**Choosing the strain along [010] under uniaxial stress that gives TiO2 (C2/m) a wanted mean nearest-neighbour distance**

We look for the strain along [010] under uniaxial stress at which TiO2 (C2/m) has a mean nearest-neighbour distance of 1.876 Å. A deviation of up to 0.001 Å is accepted. The calculations use Buckingham in LAMMPS. Calculations are available only at -2, -1, 0, +1 and +2 %.

We begin with a run at +1 %. This gives 1.890 Å. The current value is too high. From physics, stretching a crystal usually moves its atoms apart. The search therefore moves to 0 %. This run gives 1.885 Å. The last two runs define a straight line. That line meets the target at about −1.8 %. The next run is at the nearest available setting, −2 %, and gives 1.876 Å. The result falls inside the tolerance. The search is complete.

All runs from this section appear in the table below. They are given in the order in which they were made.

| strain (%) | mean nearest-neighbour distance (Å) |
|---|---|
| 1 | 1.890 |
| 0 | 1.885 |
| −2 | 1.876 |